At which biaxial strain in the (0001) plane does the density of BaHfFe2O6 (R3) come to 7.050 g/cm³, within 0.020 g/cm³? Runs with PET-OMat-S+D3(BJ) in UPET were made to find out. The set of settings was fixed in advance at -3.6, -2.4, -1.2 and 0 %, so runs could be made at these values only.

At 0 %, the first run gave 6.898 g/cm³. The result up to this point was too low, and stretching a crystal usually lowers its density. The search therefore went on with -2.4 %, which gave 7.109 g/cm³. A linear estimate from the last two runs put the target at about -1.7 %. The run was made at -1.2 %, the nearest available, and gave 7.005 g/cm³. No setting met the tolerance. The target of 7.050 g/cm³ lay between the results for the neighbouring settings -2.4 % and -1.2 %, but neither was close enough. The closer of the two was -1.2 %, with 7.005 g/cm³. A straight line between the two results reached the target at about -1.7 %.

The runs were made in the following order.

```
strain (%)  density (g/cm³)
0                     6.898
-2.4                  7.109
-1.2                  7.005
```